**Search over pressure for the density of Al4Sb3As (Cmmm)**

The question is which pressure brings the density of Al4Sb3As (Cmmm) to 5.591 g/cm³, within 0.020 g/cm³. It is answered with LDA in CP2K. The data set covers 0, 2, 4 and 6 GPa and no other settings.

At 4 GPa, the first run gives 5.890 g/cm³. Because pressure raises the density, a value that is too high calls for a move to 0 GPa. The run with 0 GPa gives 5.583 g/cm³. This matches the target of 5.591 g/cm³ within the tolerance. The search stops after two runs.